Using SevenNet-0 in SevenNet 0.13.0, we calculate the mean nearest-neighbour distance of Sr2HfTiO6 (Amm2) at several values of the biaxial strain in the (001) plane until it reaches 2.088 Å, within 0.001 Å. Calculations are available only at -3, -2, -1 and 0 %, so the answer has to be chosen from among these settings.

Starting at -3 %, the result is 2.071 Å. The result up to now is too low. It is known that stretching a crystal usually moves its atoms apart, so the setting should be changed in that sense, and we therefore try -2 %, obtaining 2.078 Å. On a straight line through the last two points, the target lies at about -0.6 %. The closest setting we can use is -1 %, and there the result is 2.085 Å. We are closer but not yet there, so the next run goes further, to 0 %, and gives 2.090 Å. Although 2.088 Å falls between the results for the neighbouring settings -1 % and 0 %, neither of them comes within the tolerance, so the search ends without a match. Of the two, 0 % comes closest with 2.090 Å, and interpolating linearly between them puts the target near -0.4 %.

In order of execution, the runs just described are summarised below.

| strain (%) | mean nearest-neighbour distance (Å) |
|---|---|
| -3 | 2.071 |
| -2 | 2.078 |
| -1 | 2.085 |
| 0 | 2.090 |